For Zr2HfGeO8 (P1), we seek the strain along [100] under uniaxial stress that brings the minimum direct gap to 5.81 eV, allowing a deviation of 0.01 eV. The values come from GPAW 26.7.0 calculations with HSE06@PBE. The structures used here are those obtained from a preceding relaxation with PBE. Calculations are available at -1.5, -0.75, 0, +0.75 and +1.5 % and at no other settings.

A first calculation is made at -1.5 % and returns 5.90 eV.

The first run was placed at one end of the range of settings, and its result came out too high. Only settings on one side are left to try, so the search moves to 0 %, which gives 5.85 eV.

A linear estimate from the last two results puts the target near +1.20 %. The closest setting that can be used is +1.5 %, where the result is 5.76 eV.

According to a straight line through the two most recent results, the target lies at about +0.67 %. Since the nearest setting available is +0.75 %, the next run is made there and gives 5.81 eV.

The target of 5.81 eV is thereby met within the tolerance, after four runs in all.

Each of the runs discussed so far appears in the table that follows, arranged in order of execution.

| strain (%) | minimum direct gap (eV) |
|---|---|
| -1.5 | 5.90 |
| 0 | 5.85 |
| 1.5 | 5.76 |
| 0.75 | 5.81 |